The question here is which of 13 crystals of space group P4mm has a minimum direct gap of 1.006 eV, within 0.080 eV. We calculate the minimum direct gap for one candidate at a time, using r2SCAN in GPAW 26.7.0. Structural relaxation was done beforehand with rev-vdW-DF2. Below are the candidates together with their known mean atomic mass.

| candidate | mean atomic mass (u) |
|---|---|
| LiPO2 | 17.48 |
| LiAsO2 | 28.46 |
| SnPbSe2 | 120.96 |
| CdSn3S4 | 74.60 |
| Ge4TeSe3 | 81.88 |
| LiBiO2 | 61.98 |
| LiSbO2 | 40.17 |
| PbTiO3 | 60.61 |
| Pb4TeSe3 | 149.16 |
| CuSn2SbBr8 | 88.50 |
| PbZrO3 | 69.28 |
| MgSnSe2 | 75.24 |
| PtGeO2 | 74.93 |

In crystals of space group P4mm, as earlier results show, the minimum direct gap mostly decreases as the mean atomic mass becomes higher. This served as our guide in the search. The search begins with SnPbSe2. Its minimum direct gap is 0.596 eV. The result is below the target. We therefore pick CuSn2SbBr8, whose mean atomic mass is lower at 88.50 u, and obtain 0.561 eV. CuSn2SbBr8 did not behave as the rule of thumb predicts, so the mean atomic mass is not all that counts. The search continues from here. Since the value is too low, the next choice is PbZrO3, with a lower mean atomic mass of 69.28 u. Its result is 3.012 eV. The next candidate is chosen with a straight line through the last two results, which meets the target at a mean atomic mass of about 85.01 u. This is closest to Ge4TeSe3 (81.88 u), which gives 0.596 eV. A linear estimate from the last two results gives a mean atomic mass of about 79.74 u. The closest remaining candidate is MgSnSe2, at 75.24 u. It gives 1.028 eV. This crystal is the one the search was after. Finding it took five runs in total.